# Finding a crystal with a set effective hole mass among crystals of space group I-4m2

Among 10 crystals of space group I-4m2, I am looking for one with an effective hole mass of 1.887 mₑ, within 0.060 mₑ. I calculate the effective hole mass one candidate at a time with LDA in VASP 6.6.1. The table below gives the band gap of each candidate, as known from earlier calculations.

```
candidate    band gap (eV)
Mg2CdHg2Se5           0.37
ScGa2N3               2.01
TaAlSi2O8             3.89
Mg2CdHg2S5            0.84
Ga2InP3               1.18
Zn3Te2Se              1.05
GaB2PN2               0.80
Cd4SnSeS4             0.52
Mg6ZnS7               2.99
Mg2CdHg2Te5           0.52
```

Earlier results for crystals of space group I-4m2 indicate that the effective hole mass tends to be larger when the band gap is larger, so I chose candidates with this in mind.

The first calculation, for Mg2CdHg2Te5, gives 0.149 mₑ. The value is below the target. I therefore chose TaAlSi2O8, with its larger band gap of 3.89 eV, and got 1.862 mₑ. That result, 1.862 mₑ for TaAlSi2O8, is close enough to 1.887 mₑ, and the search ends here after two runs.